## Searching crystals that contain lead for a given elastic constant C11

This section searches 15 crystals that contain lead for an elastic constant C11 of 267.54 GPa, with a tolerance of 10.00 GPa. The calculations use MACE-MPA-0 in MACE 0.3.16 and proceed candidate by candidate.

Earlier calculations give the mean nearest-neighbour distance of every candidate. These values are collected in the following table.

| candidate | structure | mean nearest-neighbour distance (Å) |
|---|---|---|
| Mg2PbS3 | P-3m1 | 2.70 |
| TaAlPb2O6 | P4/mmm | 2.12 |
| Li2PbAsN | P4/mmm | 2.31 |
| Al2Ni7Pb2 | P-6m2 | 2.44 |
| ZnPb2S3 | I4/mmm | 2.48 |
| Ti2MnPbO6 | P4/mmm | 2.11 |
| ZrTaPb2O6 | P4/mmm | 2.22 |
| LaInRh2Pb | I4mm | 2.80 |
| AgPb | CsCl type | 3.18 |
| Cs4SnPb3Br12 | Im-3m | 3.23 |
| SrZr2PbO6 | Fm-3m | 2.28 |
| Zn4PbS5 | I-4m2 | 2.41 |
| Co6PbSb | P4/mmm | 2.61 |
| Ge2Sn5Pb3 | R3m | 2.80 |
| Ru4Si3Pb | R3 | 2.46 |

Among crystals that contain lead, a larger mean nearest-neighbour distance has in earlier results mostly gone together with a lower elastic constant C11. The search draws on this tendency.

We begin with Al2Ni7Pb2, which gives 190.18 GPa. This is too low, so a crystal with a smaller mean nearest-neighbour distance comes next. It is ZrTaPb2O6, with a mean nearest-neighbour distance of 2.22 Å, and it gives 222.23 GPa. The result falls short of the target. We therefore turn to Ti2MnPbO6, whose mean nearest-neighbour distance of 2.11 Å is smaller. Its value is 263.69 GPa. The tolerance is satisfied. The search ends with this crystal.